Matching a wanted volume per atom across crystals of space group Amm2

Among 10 crystals of space group Amm2, we look for one with a volume per atom of 20.025 Å³, to within 0.500 Å³. Candidates are calculated one after another with vdW-DF-cx in SIESTA. The table below lists the mean atomic mass of every candidate, known beforehand.

| candidate | mean atomic mass (u) |
|---|---|
| TaSbS5 | 66.1 |
| WMoSe6 | 94.2 |
| HfWSi4 | 79.1 |
| AlBN2 | 16.5 |
| Ni3Au3Sn2 | 125.6 |
| WMoO6 | 47.0 |
| WMoS6 | 59.0 |
| TiPN3 | 24.2 |
| BaSrHf2O6 | 67.8 |
| Ni3Ag3Sn2 | 92.1 |

Guide for the search: in earlier results for crystals of space group Amm2, a higher mean atomic mass mostly came with a larger volume per atom.

Starting with TaSbS5, the volume per atom comes out as 27.034 Å³. Too high, so we move to a lower mean atomic mass. For TiPN3, with 24.2 u, the result is 12.944 Å³. A straight line through the last two points reaches the target at a mean atomic mass near 45.3 u. Closest among the rest is WMoO6, with 47.0 u, giving 12.471 Å³. The rule of thumb fails for WMoO6, whose result moved away from the target. The mean atomic mass is therefore not the only thing that counts. Since the result was too low, the search moved to WMoS6, a crystal with a higher mean atomic mass of 59.0 u. Its value was 20.351 Å³. Its value matches the target of 20.025 Å³ within the tolerance, so this is the crystal we were looking for.